Here the goal is a minimum direct gap of 0.57 eV, to within 0.10 eV, and the candidates are 11 crystals that contain silicon. Using PBEsol in Quantum ESPRESSO, we calculate them one at a time. Before these calculations, the structures had been relaxed with PBE. Each candidate's mean atomic mass is known in advance, as the table shows:

| candidate | structure | mean atomic mass (u) |
|---|---|---|
| ZrSi5N8 | R-3m | 24.55 |
| SiC | R3m | 20.05 |
| Hf3Si3N8 | R3 | 52.27 |
| SiSbAsO7 | P6_3 | 33.68 |
| TiSi2O6 | C222 | 22.23 |
| SnSiO4 | Pmma | 35.13 |
| TiSiO4 | Pmma | 23.32 |
| ZrSi4C5 | R3m | 26.36 |
| HfSiC2 | Pm | 57.65 |
| BeSiN2 | Pna2_1 | 16.28 |
| Si2Sn | Imm2 | 58.29 |

The choice is guided by a pattern seen earlier in crystals that contain silicon. Those whose mean atomic mass is higher mostly have a smaller minimum direct gap. Our first calculation, for SiC, gives 2.85 eV. The result is above the target, so we turn to a crystal with a higher mean atomic mass, namely Hf3Si3N8 (52.27 u), which gives 2.71 eV. That is too high, so the next pick has a higher mean atomic mass: Si2Sn, at 58.29 u. It gives 0.60 eV. This crystal fits the target of 0.57 eV, and the search ends here.